This search looked for the pressure that brought the change in volume per atom of ZrHf4Se8S2 (P-3m1) to −9.055 %, with a tolerance of 0.400 %, using PBE+D3(BJ) in VASP. Calculations could be carried out only at 1.5, 3, 4.5 and 6 GPa.

Starting at 3 GPa, the calculated value was −6.658 %.

Being too high, the first result alone did not indicate which way to move. A second run at 4.5 GPa gave −9.038 %.

The result lay close enough to the target of −9.055 %, so the search stopped here.